**Looking among crystals that contain vanadium for a set longitudinal speed of sound**

Aim: among 12 crystals that contain vanadium, find one with a longitudinal speed of sound of 9.2 km/s, within 0.2 km/s. Candidates are calculated one by one with PET-OMat-S in UPET 0.3.1.

Below are the candidates and their already known mean atomic mass.

| candidate | mean atomic mass (u) |
|---|---|
| Hf2TiVN4 (P4mm) | 64 |
| Hf6VSiC4 (P-6m2) | 100 |
| Ti2VFe3 (P-3m1) | 52 |
| VCr3C4 (Pmmm) | 32 |
| TaVC2 (P4/mmm) | 64 |
| TiVN2 (P-3m1) | 32 |
| NbVO4 (Imm2) | 35 |
| Ta2VMoP4 (Pm) | 79 |
| TiVW2N2 (C222) | 82 |
| Ti2V2Si4As3P (I4mm) | 47 |
| Ti3VWC5 (R3m) | 44 |
| HfTiV2O8 (Pm) | 38 |

Among crystals that contain vanadium, a higher mean atomic mass has mostly gone with a lower longitudinal speed of sound in earlier results. The search uses this as a guide, within crystals that contain vanadium.

Starting with Hf2TiVN4, the result is 6.5 km/s. Too low. The next candidate should have a lower mean atomic mass, so VCr3C4 (32 u) is tried. It gives 9.2 km/s. This crystal is the one sought. The search is complete after two runs.